### Finding a crystal with a chosen shear modulus among crystals that contain antimony

The search looks among 16 crystals that contain antimony for one with a shear modulus of 31.4 GPa, to within 1.0 GPa. Candidates are calculated one after the other with SevenNet-l3i5 in SevenNet. The following values of volume per atom come from earlier calculations on the candidates.

```
candidate,structure,volume per atom (Å³)
HfCrSb2,P-3m1,22.257
Al2SbP,R3m,25.240
PbSbAsO6,P-31c,14.260
InB4Sb5,Cm,20.949
AlGaSbP,R3m,25.384
Sb5As3,R3m,28.696
MgSb2O6,C2/m,12.884
SrBiSbO6,P312,15.951
LaWSb3,Pbcm,26.206
B6Sb3As2P,P31m,15.296
Al3In5Sb5P3,Pm,30.098
Al2BSb2As,P3m1,24.027
In2SbAs,P-4m2,33.021
LiSbTeSe,P3m1,26.195
InCdSbSe,R3m,33.636
Li2BiSbO6,R3,12.436
```

For crystals that contain antimony, earlier results suggest that the shear modulus is mostly lower where the volume per atom is larger. The choice of candidates follows this trend.

For the first candidate, LiSbTeSe, the result is 11.6 GPa. The result is below the target. The next candidate, B6Sb3As2P, has a smaller volume per atom of 15.296 Å³ and gives 68.3 GPa. By a linear estimate from the last two results, the target lies near a volume per atom of 22.389 Å³. The closest remaining candidate is HfCrSb2 (22.257 Å³), which gives 30.9 GPa. With this result the target is met, and the search among the crystals is complete.